Among 10 sheets that contain aluminium, we look for one with a band gap of 2.26 eV within 0.05 eV. r2SCAN calculations in the unnamed code handle one candidate after the other. Each candidate already has a mean nearest-neighbour distance from earlier calculations. The table collects these values.

| candidate | mean nearest-neighbour distance (Å) |
|---|---|
| Al7GaTe2Se2S4 | 2.3777 |
| AlGa5Se3S3 | 2.3873 |
| AlClO | 2.0076 |
| Al3Ga5Te2Se2S4 | 2.3796 |
| Al6Se5S | 2.4157 |
| AlPd5I2 | 2.6938 |
| Al2SeS | 2.3822 |
| GaAlN2 | 1.8028 |
| Al4TeSeS2 | 2.3805 |
| Al4Ga2Se3S3 | 2.3715 |

The search draws on a trend from earlier results: sheets that contain aluminium with a larger mean nearest-neighbour distance mostly have a smaller band gap.

We start with AlClO, whose band gap comes out as 6.85 eV.

The result exceeds the target. We pick AlPd5I2, with a larger mean nearest-neighbour distance of 2.6938 Å, and obtain 0.00 eV.

A straight line through the last two results puts the target at a mean nearest-neighbour distance of about 2.4674 Å. Among the remaining candidates, Al6Se5S comes nearest (2.4157 Å), and it gives 2.29 eV.

With this result inside the tolerance, the search is complete.